Target: a mean nearest-neighbour distance of 2.41 Å, within 0.02 Å. Candidates: 12 crystals that contain ruthenium. Each is calculated in turn with r2SCAN+rVV10 in VASP 6.6.1.

Candidates with their known mean atomic mass:

| candidate | mean atomic mass (u) |
|---|---|
| CrRuCN (P6_3mc) | 44.77 |
| HfRu (CsCl type) | 139.78 |
| Zr3Ni2RuSi3 (P3m1) | 64.04 |
| TiCu4Ru (F-43m) | 67.19 |
| IrRu3 (Pmm2) | 123.86 |
| CuRu3 (Pmm2) | 91.69 |
| TiAlRu2 (Heusler) | 69.25 |
| Ru3Si2 (P-6m2) | 71.88 |
| BaRu2As2 (I4/mmm) | 97.86 |
| NbRuMo2 (P4/mmm) | 96.47 |
| RuBiO3 (cubic perovskite) | 71.61 |
| AlRu (CsCl type) | 64.03 |

For crystals that contain ruthenium, earlier results link a higher mean atomic mass to a larger mean nearest-neighbour distance in most cases, which helps pick the next candidate.

First: RuBiO3. Result: 2.14 Å. The result falls short of the target, so a crystal with a higher mean atomic mass follows. BaRu2As2, with 97.86 u, gives 2.63 Å. The last two results, joined by a straight line, reach the target at a mean atomic mass of about 86.07 u. Of those left, CuRu3 (91.69 u) is closest. It gives 2.58 Å. Linear estimate: a mean atomic mass of about 70.71 u. Nearest remaining candidate: Ru3Si2, at 71.88 u. Result: 2.42 Å. That matches 2.41 Å within the tolerance. The search stops after four runs.